This search looks for the strain along [100] under uniaxial stress at which HfTi7Si8 (Pm) has a volume per atom of 14.92 Å³, within 0.01 Å³. Each run uses PET-MAD-S 1.6 in UPET 0.3.1. Runs are available only at -2.4, -1.6, -0.8 and 0 %.

The first setting is 0 %. It gives 15.10 Å³. So far the result is too high. Because stretching a crystal usually gives it more volume, the search moved to -1.6 %. That run gave 14.96 Å³. The last two runs, joined by a straight line, point to about -2.06 %. The next run is at -2.4 %, the nearest setting. It gives 14.89 Å³. The search ends without a match. The target of 14.92 Å³ falls between the results for -2.4 % and -1.6 %. These are adjacent settings. Neither is within the tolerance. -2.4 % comes closest, at 14.89 Å³. Interpolating linearly gives about -2.06 %.